From a set of 12 crystals of space group Fmmm that contain tungsten, a crystal with a lattice parameter a of 3.159 Å is sought, with a tolerance of 0.002 Å. The lattice parameter a is computed for one candidate at a time using EAM in LAMMPS 22 Jul 2025. The known values of mean atomic mass for the candidates are given below.

| candidate | mean atomic mass (u) |
|---|---|
| TiW6 | 164.4 |
| Ti2W3 | 129.5 |
| Ag2W3 | 153.5 |
| W4Mo3 | 146.2 |
| Ta2W3 | 182.7 |
| TaW4 | 183.3 |
| Ta3W2 | 182.1 |
| TiW4 | 156.6 |
| W5Mo2 | 158.7 |
| TiW2 | 138.5 |
| WMo4 | 113.5 |
| AlW6 | 161.4 |

In earlier results for crystals of space group Fmmm that contain tungsten, those with a higher mean atomic mass have mostly shown a larger lattice parameter a. The search makes use of this relation when selecting candidates. Starting with Ta2W3, the result obtained is 3.199 Å. Since the result exceeds the target, the next candidate should have a lower mean atomic mass. W4Mo3, at 146.2 u, is selected and yields 3.164 Å. Fitting a straight line to the last two points gives a mean atomic mass of roughly 141.0 u for the target. Among the candidates left, TiW2, with 138.5 u, is closest. Its result is 3.158 Å. The calculation for TiW2 yields 3.158 Å, which is within the tolerance. This concludes the search after three runs.